The task is to find which of 9 crystals of space group P6_3mc comes to a mean nearest-neighbour distance of 2.065 Å, allowing 0.040 Å. The candidates are calculated with PET-MAD-S 1.6 in UPET, one at a time.

Each candidate's mean atomic mass is known in advance and appears in the table below.

```
candidate	mean atomic mass (u)
NaHgP	84.9
ZrSiO4	30.6
Sr2AlInSn2	92.4
NaZnP	39.8
K6HgTe4	86.0
ZrTiC2	40.8
AlGa2N3	34.7
NaCdP	55.5
VGaC2	36.2
```

Among crystals of space group P6_3mc, a higher mean atomic mass has mostly been found together with a larger mean nearest-neighbour distance in earlier results, so this helped decide which candidate to try next. ZrSiO4 is calculated first, with a result of 1.672 Å. This is too low, so the next candidate has a higher mean atomic mass: ZrTiC2, with 40.8 u. It gives 2.087 Å. With this value inside the tolerance, this crystal is the one that was looked for.